Finding the biaxial strain in the (110) plane that gives SnO2 (rutile) the wanted maximum zone-centre phonon frequency without LO shift

We want the biaxial strain in the (110) plane at which SnO2 (rutile) has a maximum zone-centre phonon frequency without LO shift of 760.3 cm⁻¹, within 4.0 cm⁻¹. The calculations for this are done with PBEsol in GPAW. One practical point before we go on: calculations can be done only at -2, -1, 0, +1 and +2 %.

At +1 %, the first calculation gives 720.5 cm⁻¹. We are below the target, and one run is not enough to know the direction. So the next run is at 0 %, and it gives 736.7 cm⁻¹. A straight line through the last two runs reaches the target at about -1.5 %. The nearest setting available is -1 %, and it gives 758.0 cm⁻¹. We have hit the target of 760.3 cm⁻¹ closely enough, so no more runs are needed. In total the search took three runs.